Tuning the volume per atom of SiC (zinc blende) by biaxial strain in the (111) plane

This experiment determines, with PBE in Quantum ESPRESSO, the biaxial strain in the (111) plane at which SiC (zinc blende) has a volume per atom within 0.040 Å³ of 10.231 Å³. Only the settings -2, -1, 0, +1 and +2 % are available for the calculations.

First setting: 0 %. Result: 10.488 Å³. At this stage the result is too high, and stretching a crystal usually gives it more volume. Setting -2 % is therefore run next. It gives 10.114 Å³. A straight line through the last two runs reaches the target at about -1.4 %. The nearest available setting is -1 %, which gives 10.300 Å³. The target of 10.231 Å³ falls between the results for -2 % and -1 %, which are neighbouring settings, and no available setting lies between them. Both results miss the tolerance. The better of the two is -1 %, with 10.300 Å³, and a straight-line estimate puts the target at about -1.4 %.